### Finding a given electron affinity among films with (110) faces

Which of 10 films with (110) faces has an electron affinity of 1.40 eV, within 0.09 eV? The electron affinity is calculated with PBEsol in GPAW, one candidate at a time. The geometries used here were relaxed with PBE first.

We start from earlier calculations of the band gap. The table gives it for every candidate.

| candidate | crystal structure | film | band gap (eV) |
|---|---|---|---|
| CdO(110) | zinc blende | 5.5 Å | 0.85 |
| KCl(110) | CsCl type | 10.9 Å | 4.20 |
| ScAlN2(110) | P4/mmm | 8.7 Å | 1.32 |
| Pb3SeS2(110) | I4/mmm | 6.1 Å | 1.37 |
| SiC(110) | zinc blende | 20.1 Å, H-capped | 1.46 |
| SiSn(110) | zinc blende | 6.4 Å, H-capped | 1.34 |
| NbNO(110) | I4_1md | 4.2 Å | 1.02 |
| GeO2(110) | rutile | 12.7 Å | 1.12 |
| Hf2Sn3O10(110) | – | 7 Å, Hf at the surface | 1.65 |
| MgGeP2(110) | I-42d | 8.2 Å | 0.98 |

Among films with (110) faces, those with a larger band gap mostly have a smaller electron affinity. We use this trend to choose the next candidate.

The search begins with SiC(110). The result is 3.50 eV. Above target. We move to a larger band gap and calculate Hf2Sn3O10(110), at 1.65 eV. This gives 4.44 eV. The result for Hf2Sn3O10(110) moved away from the target, against the rule of thumb. So the band gap is not all that counts. The search continues. Since the result is too high, the next choice is KCl(110), with a larger band gap of 4.20 eV. The calculation gives 1.39 eV. The result matches the target within the tolerance. The search ends with this crystal after three runs.